I want to find the share of In replaced by Ga at which the density of In2AsP (Cm) reaches 4.937 g/cm³, within 0.020 g/cm³, using PBE calculations in CP2K. I can only run the calculations at 0, 16.7, 66.7 and 100 %.

Starting at 66.7 %, I get 4.708 g/cm³. Below target. One run is not enough to choose a direction, so next is 0 %, giving 4.931 g/cm³. This is within tolerance, so the search ends after two runs.